## Screening crystals of four elements for minimum direct gap

Calculations with MS2 in GPAW, carried out for one candidate at a time, are used to find which of 13 crystals of four elements has a minimum direct gap of 1.399 eV within 0.100 eV. A relaxation with LDA preceded these calculations and supplied the crystal structures. The following table gives the known mean atomic mass of every candidate.

| candidate | structure | mean atomic mass (u) |
|---|---|---|
| YScGaN3 | Imm2 | 41 |
| YScInN3 | Imm2 | 48 |
| Al2GaInO6 | Cm | 33 |
| NaNbSeS | P-6m2 | 57 |
| KLaTi2O6 | P4/mmm | 37 |
| ZnAlGaS4 | I-4 | 41 |
| KLaHf2O6 | Pmm2 | 63 |
| AlGaSbAs | P3m1 | 73 |
| Al2GaInS6 | Cm | 43 |
| Al2GaInSe6 | Cm | 71 |
| NaTaSeS | P-6m2 | 79 |
| GaCuTeSe | I2_12_12_1 | 85 |
| LiLa4CuO8 | Cmmm | 54 |

Earlier results for crystals of four elements show that those with a higher mean atomic mass mostly have a smaller minimum direct gap. This trend guides the choice of candidates. The search begins with NaTaSeS, whose minimum direct gap comes out as 1.080 eV. The value lies below the target. The search therefore moves to AlGaSbAs, with a lower mean atomic mass of 73 u, and obtains 0.756 eV. Contrary to the guide, the result for AlGaSbAs lies further from the target. The mean atomic mass alone does not decide the outcome, so the search proceeds. A result below the target calls for a crystal with a lower mean atomic mass. The next candidate, NaNbSeS (57 u), gives 0.857 eV. Since the result is too low, YScInN3 is chosen next for its lower mean atomic mass (48 u). Its calculation yields 1.871 eV. Joining the two latest results by a straight line gives a mean atomic mass of roughly 52 u for the target. Among those left, LiLa4CuO8 (54 u) is nearest, and its result is 1.437 eV. The result matches the target of 1.399 eV within the tolerance, so this is the crystal that was looked for.